Which biaxial strain in the (0001) plane gives LuSi2 (P6/mmm) a minimum optical phonon frequency of 149.86 cm⁻¹? A deviation of up to 0.60 cm⁻¹ is accepted. The minimum optical phonon frequency is calculated with PBE in GPAW 26.7.0. The available settings are 0, +0.5, +1 and +1.5 %. No others can be computed.

The first run, at 0 %, gives 137.90 cm⁻¹. The result is too low, and the first run sat at the edge of the range. So only one direction is left. Running +0.5 % gives 142.93 cm⁻¹.

Assuming a straight line through the last two runs, the target falls at about +1.19 %. The nearest setting, +1 %, gives 146.99 cm⁻¹. A straight line through the last two results points to +1.35 %. The nearest setting we can use is +1.5 %. It gives 149.73 cm⁻¹. This is within the tolerance. The search ends.